At what thickness of a film with (110) faces does the electron affinity of InN (zinc blende) come to 4.798 eV, within 0.010 eV? I answered this with PBE calculations in Quantum ESPRESSO. In practice, runs were possible at the following settings and no others: 5.3, 7.1, 8.9 and 10.7 Å.

At 8.9 Å, the first calculation gives 4.763 eV. Since this is too low and a single run gives no direction, a second run followed at 7.1 Å, giving 4.655 eV.

This moved away from the target, so I went in the opposite direction to 10.7 Å, which gives 4.800 eV. This is close enough to 4.798 eV to meet the tolerance, and so the search ended.